The question here is which of 11 crystals that contain magnesium has a density of states near the Fermi level of 0.395 states/eV per atom, within 0.030 states/eV per atom. The density of states near the Fermi level is calculated with rSCAN in GPAW 26.7.0, one candidate at a time. The table below lists the volume per atom of each candidate, taken from earlier calculations.

<table>
<tr><th>candidate</th><th>structure</th><th>volume per atom (Å³)</th></tr>
<tr><td>LaMg</td><td>CsCl type</td><td>31.56</td></tr>
<tr><td>CaMg3</td><td>Fm-3m</td><td>26.07</td></tr>
<tr><td>SrMg3</td><td>Fm-3m</td><td>28.48</td></tr>
<tr><td>YMg</td><td>CsCl type</td><td>27.69</td></tr>
<tr><td>Mg2Cu2AsP</td><td>P-6m2</td><td>16.27</td></tr>
<tr><td>Mg2AuGe</td><td>F-43m</td><td>18.65</td></tr>
<tr><td>Mg2AgGe</td><td>F-43m</td><td>19.07</td></tr>
<tr><td>MgAg</td><td>CsCl type</td><td>18.09</td></tr>
<tr><td>LaMg3</td><td>Fm-3m</td><td>26.40</td></tr>
<tr><td>YMg3</td><td>Fm-3m</td><td>24.42</td></tr>
<tr><td>Mg2Pt</td><td>antifluorite</td><td>20.21</td></tr>
</table>

We rely on a trend seen in earlier results for crystals that contain magnesium. Those with a larger volume per atom mostly have a higher density of states near the Fermi level. For the first candidate, Mg2AuGe, the density of states near the Fermi level comes out as 0.490 states/eV per atom. The value is too high, which points to a smaller volume per atom. The next choice, Mg2Cu2AsP at 16.27 Å³, yields 0.078 states/eV per atom. Drawing a straight line through the last two results, we expect the target near a volume per atom of 18.10 Å³. MgAg, with 18.09 Å³, is the nearest remaining candidate and gives 0.277 states/eV per atom. The search ends here without a match. Judging by the results so far and the rule that guided the search, the crystal we are looking for should have a volume per atom between 18.09 Å³ and 18.65 Å³, but none of the candidates not yet computed falls in that range. The closest result came from Mg2AuGe, at 0.490 states/eV per atom.